### Crystals of three elements: search for a given effective electron mass

To find which of 10 crystals of three elements reaches an effective electron mass of 0.487 mₑ within 0.030 mₑ, we ran PBE calculations in ABINIT, one candidate at a time. The band gap of each candidate was already known from earlier calculations and is listed below.

<table>
<tr><th>candidate</th><th>structure</th><th>band gap (eV)</th></tr>
<tr><td>InBN2</td><td>P3m1</td><td>0.8</td></tr>
<tr><td>NaPF6</td><td>Fm-3m</td><td>7.1</td></tr>
<tr><td>Al5GaSb6</td><td>P3m1</td><td>0.6</td></tr>
<tr><td>Y2GeS4</td><td>I-4m2</td><td>1.2</td></tr>
<tr><td>AlAgO2</td><td>R-3m</td><td>1.4</td></tr>
<tr><td>Na3IO</td><td>Pm-3m</td><td>2.0</td></tr>
<tr><td>TaSbO5</td><td>Pmc2_1</td><td>1.6</td></tr>
<tr><td>ZnCd3Se4</td><td>Cm</td><td>0.6</td></tr>
<tr><td>ZrTi3O8</td><td>P-4m2</td><td>2.1</td></tr>
<tr><td>KBH4</td><td>F-43m</td><td>6.2</td></tr>
</table>

Among crystals of three elements, a larger band gap had mostly gone with a larger effective electron mass in earlier results, and we chose candidates accordingly.

We started with TaSbO5, which gave 0.969 mₑ.

The value was above the target. We moved to a smaller band gap and took Al5GaSb6 (0.6 eV), which gave 0.062 mₑ.

Following a straight line through the last two points, we aimed for a band gap of about 1.1 eV. The nearest remaining crystal, Y2GeS4 at 1.2 eV, gave 0.414 mₑ.

The last two results, on a straight line, pointed to a band gap of about 1.3 eV. Among those left, AlAgO2 (1.4 eV) was nearest. Its result was 0.474 mₑ.

The result was within the tolerance, and the search ended with this crystal.